Identification of a crystal with a specified volume per atom among crystals of space group Pmm2 that contain tin

The volume per atom of 10 crystals of space group Pmm2 that contain tin is computed candidate by candidate at the PBE level in SIESTA until a value of 16.4 Å³ within 0.2 Å³ is obtained. The table below lists the previously known mean atomic mass of each candidate.

```
candidate   mean atomic mass (u)
Cu6GeSn                    71.58
InCuAg5Sn                 104.55
Ni3Ag3Sn2                  92.14
Ag3Hg3Sn2                 145.35
Au6GeSn                   171.64
Ni6Sn2BiSb                 92.03
AuSn2AsO6                  60.53
CuAuPdSn                  121.41
NiCuSnBi                  112.48
Ag6GeSn                   104.82
```

In previous results for crystals of space group Pmm2 that contain tin, the mean atomic mass and the volume per atom tend to rise together, so a higher mean atomic mass is taken to indicate a larger volume per atom when candidates are selected.

InCuAg5Sn is calculated first and gives 18.4 Å³. The value exceeds the target, so a candidate with a lower mean atomic mass is chosen. For Cu6GeSn (71.58 u), 13.9 Å³ is obtained. A straight line through the last two results places the target at a mean atomic mass of about 89.90 u. Of the remaining candidates, Ni6Sn2BiSb (92.03 u) lies closest and gives 16.3 Å³. This crystal is therefore the one sought, and the search was ended after three runs.